Looking for the biaxial strain in the (0001) plane that gives InTe (P6_3/mmc) the wanted band gap

We want the band gap of InTe (P6_3/mmc) at 0.91 eV, within 0.01 eV, and need the biaxial strain in the (0001) plane that gets us there. Method: HSE06, program: PySCF 2.15.1. Before these calculations, all structures had been relaxed with PBE+D3(BJ). The available settings are limited to -3.6, -2.4, -1.2 and 0 %, and the answer must be sought among these.

At −1.2 % the first run comes out at 0.77 eV. Below target. A second run at −2.4 % should show the direction. It gives 0.84 eV. The linear estimate says about −3.6 %. We ran the nearest available setting, −3.6 %, and got 0.91 eV. This falls within the tolerance of the target, and the search ends after three runs.